Search over biaxial strain in the (010) plane for a chosen static permittivity of ScAl2GaN4 (Pm)

The question is which biaxial strain in the (010) plane brings the static permittivity of ScAl2GaN4 (Pm) to 11.1, within 0.1. Each run uses PBEsol in the unnamed code. Runs can be made at 0, +1.5, +3 and +4.5 % and at no other settings.

The first run, at 0 %, gives 10.6. The first run sat at the edge of the settings and fell short. Only one side is left to try. +1.5 % comes next and yields 10.8.

The step helped but fell short. A run further on, at +4.5 %, yields 11.6. The last two runs, joined by a straight line, point to about +2.6 %. +3 % is the closest available and gives 11.2. That is close enough to 11.1, within tolerance, so no further run is made.

All runs, in the order made:

| strain (%) | static relative permittivity |
|---|---|
| 0 | 10.6 |
| 1.5 | 10.8 |
| 4.5 | 11.6 |
| 3 | 11.2 |